## Locating the pressure at which Al2GaAs3 (Imm2) attains a given lattice parameter a

At which pressure does the lattice parameter a of Al2GaAs3 (Imm2) come to 3.94 Å, within 0.01 Å? This was determined from GFN1-xTB calculations performed in tblite. Runs are available at 0, 1.5, 3, 4.5 and 6 GPa and at no other settings.

We began at 0 GPa, which yielded 3.99 Å.

The current result was too high, and given that pressure usually shortens the lattice parameters, the appropriate next setting was 3 GPa. This run returned 3.94 Å.

The result is within the tolerance, and no further runs were needed. In total the search took two runs.